Task: find the biaxial strain in the (0001) plane that brings the volume per atom of LiAlO2 (R-3m) to 7.86 Å³. The result may deviate by 0.01 Å³. We compute with rigid-ion Morse in LAMMPS 22 Jul 2025. We can run the calculation at -0.75, 0, +0.75 and +1.5 %, and at no other setting.

First run: at +1.5 %, the value is 8.11 Å³.

The value so far is too high. We know that stretching a crystal usually gives it more volume. The next setting is therefore +0.75 %. It gives 8.03 Å³.

From the last two runs, a straight line gives about -0.84 %. We take -0.75 %, the nearest setting. It returns 7.86 Å³.

This is within the tolerance. The search ends.

The table lists every run described above, in the order in which it was made.

| strain (%) | volume per atom (Å³) |
|---|---|
| 1.5 | 8.11 |
| 0.75 | 8.03 |
| -0.75 | 7.86 |